## On finding a specified minimum direct gap among crystals that contain magnesium

The target is a minimum direct gap of 1.930 eV, with a tolerance of 0.100 eV, and the candidates are 10 crystals that contain magnesium. Their minimum direct gap is calculated individually with LDA in VASP 6.6.1.

The following table lists the candidates together with their volume per atom, taken from earlier calculations.

| candidate | structure | volume per atom (Å³) |
|---|---|---|
| Mg2ZrGeO6 | R3 | 10.3 |
| Mg2ScTaO6 | Fm-3m | 12.2 |
| Mg5Te3Se2 | R-3m | 22.9 |
| Mg2AsI | P3m1 | 30.1 |
| MgSiP2 | I-42d | 20.4 |
| MgZn2S3 | Cc | 19.7 |
| MgZn3Sn2Se6 | P31m | 26.0 |
| Mg2SiGeN4 | P2_1 | 11.0 |
| Mg6TeSe5 | R3 | 26.5 |
| Mg3TeS2 | P3m1 | 25.1 |

The selection relies on a trend found earlier for crystals that contain magnesium: a larger volume per atom mostly accompanies a smaller minimum direct gap.

1. The first candidate is Mg2SiGeN4, whose minimum direct gap comes out as 3.794 eV.
2. Since the value is too high, the search moves to a larger volume per atom and takes MgSiP2 (20.4 Å³), which yields 1.130 eV.
3. The last two results, connected by a straight line, point to a volume per atom of about 17.6 Å³. The next candidate is therefore MgZn2S3, whose volume per atom of 19.7 Å³ is closest. Its result is 2.491 eV.

For the target of 1.930 eV, the required volume per atom lies between 19.7 Å³ and 20.4 Å³, as follows from the results collected and the rule applied in the search. No untried candidate has a volume per atom within these bounds, so the search closes with no match. The closest result was that of MgZn2S3, 2.491 eV.